This section searches 12 crystals that contain molybdenum for a mean nearest-neighbour distance of 2.222 Å, with a tolerance of 0.030 Å. The mean nearest-neighbour distance of each candidate is computed in turn with Quantum ESPRESSO at the PW91 level.

The mean atomic mass of each candidate is already known and is listed below.

| candidate | mean atomic mass (u) |
|---|---|
| TiNb2MoN4 (P-3m1) | 48.2 |
| NaMoO3 (cubic perovskite) | 33.4 |
| Mo2Si3Ge (Amm2) | 58.1 |
| TaWMo (P3m1) | 153.6 |
| Zr2WMoN4 (P-6m2) | 64.8 |
| TaVMo (P3m1) | 109.3 |
| MoSi2 (I4/mmm) | 50.7 |
| TaNbMo (P3m1) | 123.3 |
| NbMoN2 (P-3m1) | 54.2 |
| ZrMoC2 (P-6m2) | 52.8 |
| TaW2Mo (P4/mmm) | 161.1 |
| TiMoSi2 (Pmmm) | 50.0 |

The choice was guided by earlier results for crystals that contain molybdenum, in which a higher mean atomic mass mostly comes with a larger mean nearest-neighbour distance.

The first calculation is for TiNb2MoN4 and gives 2.183 Å. Since the value is too low, the next candidate should have a higher mean atomic mass. NbMoN2 (54.2 u) is chosen and gives 2.198 Å. The search ends here, as this crystal fits the target. In total, two runs were made.